Mean nearest-neighbour distance of LiYO2 (P2_1/c) as a function of biaxial strain in the (001) plane

For LiYO2 (P2_1/c), the biaxial strain in the (001) plane is varied until the mean nearest-neighbour distance is within 0.0020 Å of 1.9861 Å. The runs use PBE in VASP 6.6.1. The available settings are limited to -2.4, -1.2, 0, +1.2 and +2.4 %.

A first run at 0 % yields 1.9965 Å.

So far the result is too high. It is known that stretching a crystal usually moves its atoms apart. This points to −1.2 % as the next setting, and it gives 1.9857 Å. This meets the target within the tolerance. The search ends after two runs.